## Adjusting thickness of a film with (110) faces to reach a set maximum atomic spin moment for MnGa (P4/mmm)

The thickness of a film with (110) faces is sought at which MnGa (P4/mmm) has a maximum atomic spin moment of 3.91 μB (tolerance 0.01 μB). Runs are done with r2SCAN in VASP. Prior to these calculations, all structures had been relaxed with PBE. Only 3.8, 5.8, 7.7 and 9.6 Å are available as settings for the runs.

The first run, at 7.7 Å, gives 3.73 μB. This is too low, and the direction is not yet known. A second run at 5.8 Å gives 3.79 μB. The last step went the right way but not far enough. The next run, at 3.8 Å, gives 3.91 μB. This agrees with the target within tolerance, which ends the search.